# Matching a wanted effective hole mass within crystals that contain sodium

Among 15 crystals that contain sodium, one with an effective hole mass of 2.078 mₑ (tolerance 0.100 mₑ) is sought. Each candidate is calculated separately, PBEsol in the unnamed code.

The table lists the band gap of each candidate, taken from earlier calculations.

| candidate | structure | band gap (eV) |
|---|---|---|
| Na3LiCu4O4 | Imm2 | 1.37 |
| NaSbTe2 | P3m1 | 0.44 |
| NaIn3Ag2S6 | C2/m | 0.30 |
| NaSb | P2_1/c | 0.38 |
| Na2TeO3 | Pma2 | 2.48 |
| NaBiO2 | R-3m | 0.91 |
| NaBiS2 | I4_1/amd | 0.77 |
| NaH | rock salt | 3.61 |
| NaLi3H8N4 | C2 | 2.59 |
| NaGaSnS4 | I-4 | 2.39 |
| Na4Mg4Sb3P | Cm | 0.42 |
| Na2PbO2 | P2_12_12_1 | 2.20 |
| KNaY4Cu2S8 | Amm2 | 0.85 |
| Na2LiCuS2 | P-6m2 | 0.59 |
| Na2GeO2 | P2_12_12_1 | 2.65 |

Earlier results for crystals that contain sodium show that those with a larger band gap mostly have a larger effective hole mass. This guides the choice of the next candidate.

Na4Mg4Sb3P is calculated first and gives 0.247 mₑ. Too low, so a crystal with a larger band gap is next: NaGaSnS4 (band gap 2.39 eV). It gives 0.993 mₑ. To bring the value up, Na2GeO2 is chosen for its larger band gap (2.65 eV). Result: 2.044 mₑ. That is within the tolerance around the target of 2.078 mₑ, so this crystal is the answer. The search took three runs.